Which of 13 crystals of space group P-1 has a density of 4.2 g/cm³, within 0.2 g/cm³? The density is calculated for one candidate at a time, with PBEsol in GPAW 26.7.0. The table below gives the known mean atomic mass of every candidate.

| candidate | mean atomic mass (u) |
|---|---|
| Ba2LaRuO6 | 61.1 |
| Cs2SiTe4 | 114.9 |
| AlCu | 45.3 |
| PdPtSe2S2 | 87.3 |
| BaCdAs2O7 | 46.5 |
| PdPtAs4 | 100.2 |
| Pd3PtSe4S4 | 79.9 |
| ZrHfPb4 | 183.1 |
| Hf4ZnAl2Ga4Ag | 101.7 |
| VCdAsO6 | 37.1 |
| TiSnSe4O12 | 37.5 |
| V2O5 | 26.0 |
| Tl2SnSe3 | 127.4 |

Earlier results for crystals of space group P-1 show that those with a higher mean atomic mass mostly have a higher density. This trend guided the choice of candidates.

The search starts with PdPtAs4. The result is 8.6 g/cm³. This lies above the target. A lower mean atomic mass is needed. V2O5 has 26.0 u and gives 3.3 g/cm³. By a linear estimate, the target lies at a mean atomic mass of about 38.6 u. The nearest candidate left is TiSnSe4O12 (37.5 u). It gives 4.3 g/cm³. This crystal is the one sought. The search needed three runs in total.